Choosing the biaxial strain in the (001) plane for a set density in YSc2InN4 (I-4m2)

The task is to find the biaxial strain in the (001) plane at which YSc2InN4 (I-4m2) has a density of 5.76 g/cm³, within 0.01 g/cm³. The calculations use PBE in ABINIT 10.8.3. Runs are possible only at -1, 0, +1 and +2 %.

The search starts at 0 %. The result is 5.69 g/cm³. So far the value is too low. It is known that stretching a crystal usually lowers its density. This points to −1 % as the next setting. The result is 5.76 g/cm³. This meets the target of 5.76 g/cm³. The search took two runs.